The mean nearest-neighbour distance of GeTeSe (single layer) should come to 2.6330 Å, within 0.0005 Å. The question is which biaxial strain in its plane achieves this. Runs with PBEsol in GPAW are used to find out. The search is limited to -1, -0.5, 0, +0.5 and +1 %. Runs cannot be made at any other setting.

The first run is at 0 %. It gives 2.6384 Å. So far the result is too high. Since stretching a crystal usually moves its atoms apart, the search moves to -1 %. That run gives 2.6317 Å. The target lies between the results at -1 % and 0 %. The next run is at -0.5 %, between them. It gives 2.6341 Å. The search ends without a match. The results for -1 % and -0.5 % bracket 2.6330 Å. No setting lies between them. Neither is close enough. The best is -0.5 %, which gives 2.6341 Å. A line through both results crosses the target near -0.73 %.